# Tuning the lattice parameter a of BP (zinc blende) by pressure

Target: a lattice parameter a of 4.54 Å (within 0.01 Å) for BP (zinc blende). The pressure is varied and each setting is calculated with GFN1-xTB in tblite. Calculations are available only at 0, 3, 6 and 12 GPa.

At 0 GPa, the starting point, the result is 4.57 Å. The value so far is too high. Since pressure usually shortens the lattice parameters, the next run uses 3 GPa, which gives 4.55 Å. The result meets the target of 4.54 Å within the tolerance. The search is complete.